**Determination of the biaxial strain in the (010) plane that yields a prescribed mean nearest-neighbour distance in Si2GeO6 (C222)**

For Si2GeO6 (C222), the biaxial strain in the (010) plane giving a mean nearest-neighbour distance of 1.6245 Å within 0.0006 Å is searched for, using PET-OMAD-S as implemented in UPET 0.3.1. The settings considered here are restricted to -1.6, -0.8, 0, +0.8 and +1.6 %.

The first run, at 0 %, yields 1.6306 Å.

It is known that stretching a crystal usually moves its atoms apart. With the current value too high, the calculation was therefore repeated at −0.8 %, which yielded 1.6276 Å.

A linear estimate from the last two runs places the target near −1.63 %. The closest setting available is −1.6 %, and it yields 1.6247 Å.

The required setting is −1.6 %, for which 1.6247 Å is found.